This section determines, by G0W0@PBE calculations in ABINIT, the strain along [0001] under uniaxial stress for which the band gap of BeO (wurtzite) is 10.37 eV, within 0.01 eV. Before these calculations, the structures had been relaxed with PBEsol. Calculations can be carried out only at the following settings: -3, -1.5, 0, +1.5 and +3 %.

The initial run is made at −3 % and gives 10.39 eV.

At the limit of the range the value obtained was higher than required. The search therefore moves inward to −1.5 %, for which the calculation gives 10.37 eV.

This result lies within the tolerance, and the search ended.